We search for the biaxial strain in the (001) plane that brings the volume per atom of CuW (P4/mmm) to 13.268 Å³, allowing 0.020 Å³, using PET-OMAD-S in UPET. The setting can take the values -3, -2, -1 and 0 %, and runs at intermediate settings are not possible.

A first run at 0 % yields 13.615 Å³.

The value so far is too high. Since stretching a crystal usually gives it more volume, the next run moves to -1 %. It gives 13.512 Å³.

A straight line through the last two runs reaches the target at about -3.4 %. The nearest available setting is -3 %, which gives 13.269 Å³.

That meets the target of 13.268 Å³ within the tolerance. The search ends after three runs.

Table of runs to date, in the order performed:

| strain (%) | volume per atom (Å³) |
|---|---|
| 0 | 13.615 |
| -1 | 13.512 |
| -3 | 13.269 |